**Films with (110) faces and the search for a wanted electron affinity**

Which of 9 films with (110) faces has an electron affinity of 4.244 eV, within 0.040 eV? We calculate the electron affinity with PBEsol in ABINIT, one candidate at a time. The table below lists the mean nearest-neighbour distance for every candidate, taken from earlier calculations.

```
candidate      crystal structure                     film  mean nearest-neighbour distance (Å)
Zn2TeSe(110)                   –   8 Å, Te at the surface                               2.4325
GaP(110)             zinc blende                    7.7 Å                               2.3327
AlP(110)             zinc blende                    7.7 Å                               2.3341
ZnSe(110)                      –  10 Å, Se at the surface                               2.4008
Zn5Se3O2(110)                  –   10 Å, O at the surface                               2.1732
Zn5Se3S2(110)                  –   10 Å, S at the surface                               2.3428
MgTe(110)                      –  12 Å, Te at the surface                               2.8283
Zn2SeO(110)                    –    8 Å, O at the surface                               2.0862
Mg3Te2S(110)                   –   12 Å, S at the surface                               2.6757
```

The choice of the next candidate follows a trend seen in earlier results for films with (110) faces: a larger mean nearest-neighbour distance mostly comes with a smaller electron affinity.

The search starts with Mg3Te2S(110). Its electron affinity is 3.792 eV. This result is too low, so we turn to a crystal with a smaller mean nearest-neighbour distance: ZnSe(110), whose mean nearest-neighbour distance is 2.4008 Å. It gives 3.863 eV. Since the result falls short of the target, the next candidate has a smaller mean nearest-neighbour distance. We take Zn5Se3O2(110) (2.1732 Å) and find 4.883 eV. A linear estimate from the last two results places the target near a mean nearest-neighbour distance of 2.3158 Å. We take GaP(110), the closest of those left at 2.3327 Å, and obtain 4.239 eV. The result meets the target of 4.244 eV, so this crystal is the one sought.